### Finding the strain along [100] under uniaxial stress that gives Nb2Pd3Se8 (Pbam) a wanted volume per atom

Calculations with PBEsol in GPAW are used to determine the strain along [100] under uniaxial stress at which the volume per atom of Nb2Pd3Se8 (Pbam) comes to 21.81 Å³, within a tolerance of 0.03 Å³. A run is possible at each of -3.6, -2.4, -1.2 and 0 %, and these are the only settings we can use.

Starting at 0 %, we obtain 22.07 Å³.
The result up to this point is too high. It is known that stretching a crystal usually gives it more volume, so the setting has to be shifted accordingly, and with −2.4 % the calculation gives 21.64 Å³.
From the last two points, a straight line hits the target at about −1.5 %. Running at −1.2 %, as close as the settings allow, yields 21.82 Å³.
Since this is within the tolerance, no further runs are needed, and the search ends after three runs.

All of the calculations mentioned above appear in the table below, listed in the order in which they were run.

```
strain (%)	volume per atom (Å³)
0	22.07
-2.4	21.64
-1.2	21.82
```